The question here is which pressure gives GeBi2Te2S2 (I-4m2) a lattice parameter a of 5.676 Å, within 0.010 Å. We calculate the lattice parameter a with r2SCAN, using the unnamed plane-wave code. The calculations are possible at 0, 2, 4, 6 and 8 GPa and at no other setting.

We start at 0 GPa and obtain 5.900 Å.

So far the result is too high. We know that pressure usually shortens the lattice parameters. This points to 4 GPa, which yields 5.773 Å.

The last step goes in the right direction but not far enough, so we move on to 6 GPa. This gives 5.721 Å.

We fit a straight line to the last two runs and find the target at roughly 7.7 GPa. Running at 8 GPa, the nearest available setting, gives 5.675 Å.

The run at 8 GPa gives 5.675 Å and so meets the target. In all, we make four runs.